## Which pressure gives Co3Ru2Si10 (R-3m) the volume per atom I want

I wanted the pressure at which Co3Ru2Si10 (R-3m) has a volume per atom of 13.155 Å³, to within 0.030 Å³. To find it, I ran r2SCAN in VASP. Runs are possible at 0, 2.5, 5 and 10 GPa and at no other settings.

At 0 GPa the result is 13.417 Å³. The result so far is too high. Since pressure lowers the volume per atom, I moved to 5 GPa, which gives 13.092 Å³. The runs at 0 GPa and 5 GPa bracket the target. At 2.5 GPa, which lies between them, the result is 13.248 Å³. Between 2.5 GPa and 5 GPa there is no further setting to try, and neither result is close enough to 13.155 Å³. The nearer of the two is 5 GPa, at 13.092 Å³. If the result changed linearly between them, the target would be reached near 4.0 GPa.